For Ga5InAs5P (Cm), we search for the biaxial strain in the (010) plane that gives a volume per atom of 23.3 Å³, with a tolerance of 0.1 Å³. The calculations use PBE+D3(BJ) in SIESTA. The settings we are able to run are -1.5, 0, +1.5 and +3 %, and no others.

The first setting is 0 %, which gives 23.7 Å³.
The result so far is too high. Since stretching a crystal usually gives it more volume, the next run uses -1.5 %, which gives 23.2 Å³.
We stop at -1.5 %, where the value of 23.2 Å³ meets the target. In total we made two runs.
For the record, interpolation between runs gives about -1.20 % for exactly 23.3 Å³.